The task: find the biaxial strain in the (010) plane at which TiTaNb2C4 (P2/m) has a density of 8.67 g/cm³, give or take 0.01 g/cm³. Calculations with PET-MAD-S 1.6, run in UPET, will answer it. In this tutorial, the only settings we can run are -0.8, 0, +0.8 and +1.6 %.

To begin, a run at 0 % yields 8.77 g/cm³.

So far the value is too high. Since stretching a crystal usually lowers its density, the next setting should lie on the side this points to, so we try +0.8 %. It gives 8.67 g/cm³. Here the result matches the target of 8.67 g/cm³ within the tolerance, and the search ends.